Here the search runs over 11 crystals that contain palladium. The aim is a density of states near the Fermi level of 1.103 states/eV per atom, within 0.030 states/eV per atom, and each candidate is calculated separately with PBEsol in VASP 6.6.1. Earlier calculations give the volume per atom of every candidate. These values are collected in the following table.

| candidate | structure | volume per atom (Å³) |
|---|---|---|
| Co2Pd5Pt | Pm | 13.731 |
| NiPd | WC type | 12.755 |
| CuAgPdSn | Pm | 15.876 |
| CoPd2Si6 | I4/mmm | 14.538 |
| La2AuPdSi4 | Amm2 | 19.740 |
| AlPd2Ge | C222 | 15.109 |
| Fe2Co5Pd3 | P3m1 | 12.001 |
| Mn2Ni4PdPt | Pmm2 | 12.039 |
| MgPdBi | half-Heusler | 22.156 |
| FePd2Pt | Heusler | 14.329 |
| FeCo2Ni4Pd | P-4m2 | 11.057 |

In earlier results for crystals that contain palladium, the crystals whose volume per atom is larger mostly have a density of states near the Fermi level that is lower. This trend guides the choice.

For NiPd, the first candidate, the calculation gives a density of states near the Fermi level of 1.947 states/eV per atom.

Since the value is too high, the next candidate is La2AuPdSi4, with a larger volume per atom of 19.740 Å³. Its result is 0.470 states/eV per atom.

The two latest results, taken on a straight line, point to a volume per atom of roughly 16.746 Å³. We choose CuAgPdSn, whose volume per atom of 15.876 Å³ is the nearest remaining, and obtain 0.354 states/eV per atom.

Contrary to the rule of thumb, CuAgPdSn lies further from the target. Evidently the volume per atom is not the whole story, and we continue. Since the value is too low, the next candidate is FePd2Pt, with a smaller volume per atom of 14.329 Å³. Its result is 0.839 states/eV per atom.

By a linear estimate the target should lie at a volume per atom of about 13.487 Å³. No remaining candidate is closer than Co2Pd5Pt, at 13.731 Å³, and its result is 1.079 states/eV per atom.

This crystal is therefore the one we were looking for.